At which biaxial strain in the (0001) plane does the band gap of BeCdSeS (P3m1) reach 0.86 eV, within 0.03 eV? We answer this with PBEsol calculations in VASP. Only the settings -3.6, -2.4, -1.2 and 0 % can be used.

The first run, at 0 %, gives 1.01 eV. The first run used a setting at one end of the range. Its result was too high. Only settings on one side remain, so the next run uses -1.2 %. It gives 0.86 eV. The target is met within the tolerance, and the search is complete.